Finding the strain along [11-20] under uniaxial stress that gives InSe (R3m) a chosen band gap

Using PBE+D3(BJ) in the unnamed code, we look for the strain along [11-20] under uniaxial stress that brings the band gap of InSe (R3m) to 0.25 eV, within 0.01 eV. We restrict the search to -1.6, -0.8, 0, +0.8 and +1.6 %, since these are the only settings at which a run is possible.

At 0 %, our first run yields 0.30 eV. Too high. With only one run we lack a direction, so we calculate at -0.8 % and find 0.34 eV. The last two runs, joined by a straight line, put the target at about +1.00 %. We take +0.8 % as the nearest setting and find 0.25 eV. That value lies close enough to the target, 0.25 eV, and we stop after three runs.